We want the lattice parameter c of P4SeS5 (Cm) to come to 8.5234 Å, give or take 0.0100 Å, by changing the pressure. Each run is a calculation with LDA in CP2K. Only the following settings are available for runs: 0, 0.5, 1 and 2 GPa.

At 0 GPa, the starting point, the result is 8.6328 Å.

At this stage the value is too high. Physics helps with the next step: pressure usually shortens the lattice parameters. We therefore choose 1 GPa, which gives 8.5231 Å.

The value falls within the tolerance, so no further runs are needed. In all, the search took two runs.